A mean nearest-neighbour distance of 2.317 Å, to within 0.020 Å, is sought among 12 crystals that contain zirconium. One candidate at a time is calculated with PBE in VASP.

The mean atomic mass of each candidate is already known and is listed below.

```
candidate    structure  mean atomic mass (u)
ZrWO4             P2/c                  56.5
ZrHfS4            Pmmn                  66.3
SrZr2SnO6         Amm2                  48.5
ZrVN2             Pmmn                  42.5
ZrTa2C3           Immm                  81.5
ZrHfGe2O8           P2                  45.2
Zr6CN5           P-3m1                  52.4
SrZrO3          P4/mbm                  45.4
Zr3HfC2N2           Cm                  63.0
CaZrPd2Sn2         R3m                  96.9
Zr4CoNi3Si4         Pm                  59.4
Zr3HfNi7Ge6       R-3m                  76.4
```

Earlier results for crystals that contain zirconium show that a higher mean atomic mass mostly goes with a larger mean nearest-neighbour distance. This is used to guide the choice of candidates.

Starting with ZrHfS4, the result is 2.541 Å.

As the value lies above the target, Zr6CN5 is selected, having a lower mean atomic mass of 52.4 u. It gives 2.300 Å.

The crystal looked for is thus identified, its result matching the target of 2.317 Å.